Identification of a crystal with a specified mean nearest-neighbour distance among crystals of four elements

For 12 crystals of four elements, the task is to find one whose mean nearest-neighbour distance equals 2.324 Å within 0.020 Å, by calculating the mean nearest-neighbour distance of single candidates in MACE 0.3.16 with MACE-MPA-0+D3(BJ). The table below lists the candidates together with their mean atomic mass, which is available beforehand.

```
candidate,mean atomic mass (u)
Ca2TiSnO6 (Fm-3m),34
Na2Bi2SO3 (Imm2),68
Ba2LaTaO6 (R-3),69
BaSrTi2O6 (P4mm),42
Ta2InBiSe8 (P2),110
Al2Ga6P7N (Pm),44
Sb4TeSe4O (Cm),95
Si2GeSnO8 (P3),31
KYPb2O6 (I-42m),64
Li2TaNbO6 (C2),38
ScTa2AgO7 (P4/mmm),57
Sc2AlInN4 (Pmm2),36
```

For crystals of four elements, earlier results indicate that the mean nearest-neighbour distance is mostly larger where the mean atomic mass is higher. The candidates are chosen on this basis.

Starting with BaSrTi2O6, a value of 2.090 Å was obtained. As the last result is too low, Na2Bi2SO3, with a higher mean atomic mass (68 u), was calculated next and gave 2.337 Å. With this result inside the tolerance, the search among the crystals was concluded after two runs.